Target: an electronic permittivity of 2.51, within 0.10, among 11 crystals that contain oxygen. Each candidate is calculated in turn with PBE in VASP. Earlier calculations give the band gap for every candidate, as listed below.

| candidate | structure | band gap (eV) |
|---|---|---|
| ZrTi3O8 | I-42m | 2.51 |
| Cs2Al2S3O | R-3m | 2.32 |
| ZrHfPb2O6 | Cm | 3.06 |
| YAlO3 | P3m1 | 2.60 |
| TiGeO4 | Pnc2 | 2.38 |
| HfSi2O6 | C2 | 5.04 |
| KClO4 | F-43m | 5.14 |
| Sr2H3NO6 | P-62m | 2.84 |
| SiGe3O8 | C2/m | 1.89 |
| GeO2 | R32 | 3.14 |
| ZrHfTi2O8 | I-4m2 | 3.39 |

Within crystals that contain oxygen, the band gap and the electronic permittivity have tended to move in opposite directions: those with a larger band gap mostly have a lower electronic permittivity. This informs the choice.

Run 1: KClO4, with 2.04. Next, HfSi2O6, picked for its smaller band gap of 5.04 eV because the last value was too low. It returns 2.59. This is the crystal the search was looking for, so it ends here.